## Selecting a crystal from crystals that contain magnesium by its band gap

The aim of this numerical experiment is to find, among 12 crystals that contain magnesium, one whose band gap is 1.723 eV within 0.200 eV. The band gap is calculated with rev-vdW-DF2 in VASP, one candidate at a time. Values of the formation energy from earlier calculations are available for all candidates and are listed below.

| candidate | structure | formation energy (eV/atom) |
|---|---|---|
| MgGeO2 | Pm | -1.92 |
| Mg3H4O5 | P-3m1 | -2.03 |
| MgO | P4/mmm | -2.49 |
| MgHgO2 | R-3m | -1.69 |
| MgGeO3 | P4mm | -2.05 |
| Mg2CdSnO4 | Pmm2 | -1.76 |
| NaMg2As2 | R-3m | -0.38 |
| MgSiN2 | P-6m2 | 0.32 |
| MgSnO2 | Pmm2 | -1.94 |
| Mg2ZnSn3O6 | Pm | -1.77 |
| MgGeO3 | R-3 | -2.35 |
| Mg2Mn2Te2SeS | P4mm | -0.60 |

Among crystals that contain magnesium, a higher formation energy has in earlier results mostly gone together with a smaller band gap. The search uses this to decide which candidate to try.

The calculation for Mg3H4O5, the first candidate, yields 3.911 eV. To bring the value down toward the target, a crystal with a higher formation energy is chosen next: Mg2Mn2Te2SeS, at -0.60 eV/atom, which gives 0.000 eV. Because the last result is too low, we move to MgHgO2, whose formation energy of -1.69 eV/atom is lower. The calculation yields 1.770 eV. With this value inside the tolerance, the crystal sought has been found, and the search ends after three runs.